At which share of Te replaced by Bi does the maximum gap near the Fermi level of BeTe (wurtzite) come to 2.1 eV, to within 0.1 eV? Calculations with PBEsol in GPAW 26.7.0 are used to answer this. Calculations are available only at the following settings: 0, 5.56, 12.5 and 25 %.

The search begins at 12.5 %, where the result is 1.5 eV. Being too low, this value calls for a second run, since the direction cannot be inferred from one point. At 0 % the result is 2.1 eV. This value meets the target of 2.1 eV within the tolerance, which concludes the search.